### Finding the number of layers that gives SnSe2 (CdI2 type) the wanted minimum direct gap

The aim here is to find the number of layers at which the minimum direct gap of SnSe2 (CdI2 type) reaches 0.887 eV, within 0.001 eV. The calculations use PBEsol+D3(BJ)+SOC in VASP 6.6.1. The geometries were not relaxed in this step, but earlier with PBE+D3(BJ). Calculations were possible only at 1, 2, 3 and 4 layers.

We start at 1 layer, which gives 1.065 eV. With the first run at an extreme setting and its value too high, every remaining setting lies on one side of it. Of these, we take 2 layers next, and it gives 0.890 eV. We are closer, but not there yet, so we continue in the same direction to 4 layers, which gives 0.833 eV. With the target between the results at 2 layers and 4 layers, 3 layers is the natural next choice. It gives 0.887 eV. Since the result now agrees with the target within the tolerance, no further runs are needed.